# Dependence of the lattice parameter b of CaCo2CO (Fmmm) on pressure

For CaCo2CO (Fmmm), the pressure was sought at which the lattice parameter b equalled 8.602 Å to within 0.004 Å. The lattice parameter b was calculated with PBE using GPAW. No settings other than 0, 2, 4 and 8 GPa could be used for the runs.

The initial setting was 0 GPa, for which 8.651 Å was obtained. The current value was too high, and because pressure usually shortens the lattice parameters, the search turned to the side this implied. At 4 GPa the result was 8.604 Å. This met the target of 8.602 Å within the tolerance, and no further runs were made.